Which of 11 crystals that contain aluminium has a shear modulus of 30 GPa, within 3 GPa? The shear modulus is calculated with PET-OMat-S in UPET, one candidate at a time.

The table lists the mean nearest-neighbour distance of each candidate, as obtained in earlier calculations.

| candidate | mean nearest-neighbour distance (Å) |
|---|---|
| Ce2AlCo2As (P4mm) | 2.618 |
| Al9CoNi5 (R3) | 2.433 |
| TaAlCoPt (P4mm) | 2.558 |
| Al5Au4Sn3 (P-42m) | 2.681 |
| Al2Cu2SeS3 (C2) | 2.305 |
| Sc4AlRu3 (Im-3m) | 2.813 |
| AlGaInSb3 (Cm) | 2.721 |
| AlGaInTe3 (C2/m) | 2.922 |
| Al4Ga4SbN7 (Cm) | 1.958 |
| Al2NiRu (Heusler) | 2.550 |
| Sc2AlGaN4 (Pmmm) | 2.166 |

The choice is guided by earlier results for crystals that contain aluminium: where the mean nearest-neighbour distance is larger, the shear modulus is mostly lower.

Al9CoNi5 comes first and gives 82 GPa. Since the value is too high, the search moves to a larger mean nearest-neighbour distance: Sc4AlRu3 (2.813 Å), giving 58 GPa. The result is too high, so AlGaInTe3 follows, with a larger mean nearest-neighbour distance of 2.922 Å. It yields 21 GPa. Search ended without a match after three runs. From the results and the search rule, the wanted crystal should have a mean nearest-neighbour distance between 2.813 Å and 2.922 Å, but no untried candidate falls in that range. Closest result: AlGaInTe3, at 21 GPa.